Which of 13 crystals of space group R3m has a phonon-limited resistivity at 300 K of 13.58 μΩ cm, to within 0.70 μΩ cm? The phonon-limited resistivity at 300 K is calculated for one candidate after another with PBEsol in the unnamed plane-wave code.

Earlier calculations already provide Fermi velocity for all candidates, summarised in this table.

| candidate | mean Fermi velocity (×10⁵ m/s) |
|---|---|
| WMoN | 4.07 |
| TiVCN | 4.39 |
| Ti2CN | 4.05 |
| ZrHfCN | 8.49 |
| Ta2AlC | 5.64 |
| V2GeC | 3.17 |
| V2AlC | 3.24 |
| Hf2InC | 6.19 |
| Ti2AlN | 3.48 |
| Nb2AlC | 4.88 |
| ZrTiCN | 6.67 |
| Nb2GaC | 4.79 |
| NbVCS | 3.53 |

Guiding the choice is a rule from earlier results for crystals of space group R3m: as Fermi velocity rises, phonon-limited resistivity at 300 K mostly falls.

The first candidate is Nb2AlC, with a phonon-limited resistivity at 300 K of 16.10 μΩ cm. Since the result is above the target, Hf2InC is chosen next for its higher Fermi velocity of 6.19 ×10⁵ m/s. Its result is 12.29 μΩ cm. Next, Ta2AlC is chosen, since its Fermi velocity of 5.64 ×10⁵ m/s lies nearest to the 5.75 ×10⁵ m/s given by a straight line through the last two results. It gives 13.06 μΩ cm. That matches 13.58 μΩ cm closely enough, so the search stops after three runs.